The task is to find the pressure at which the volume per atom of GeSnTe2 (Pmn2_1) reaches 31.0 Å³, within 0.2 Å³. This is answered by calculations with rev-vdW-DF2 in CP2K. Calculations can be carried out only at the following settings: 0, 1, 2, 3 and 4 GPa.

The initial calculation at 2 GPa yields 29.7 Å³. It is known that pressure lowers the volume per atom. As the value so far is too low, the next setting lies on the side this indicates, and the run at 0 GPa gives 31.8 Å³. A straight line through the last two runs reaches the target at about 0.8 GPa. The nearest available setting is 1 GPa, which gives 30.6 Å³. Since 0 GPa and 1 GPa are adjacent settings whose results enclose the target of 31.0 Å³, and neither lies within the tolerance, no suitable setting exists. The best available is 1 GPa, giving 30.6 Å³. A linear estimate between the two results puts the target at about 0.7 GPa.